Goal: the biaxial strain in the (001) plane where Cd3HgTe4 (P-43m)'s mean nearest-neighbour distance comes to 2.782 Å, within 0.001 Å. Calculations are done with LDA in VASP 6.6.1. Runs are possible only at -1, 0, +1 and +2 %.

The calculation at +1 % comes first. It gives 2.788 Å.

The value so far is too high. We know that stretching a crystal usually moves its atoms apart. So the next setting is 0 %. It gives 2.783 Å.

That is close enough. The search took two runs.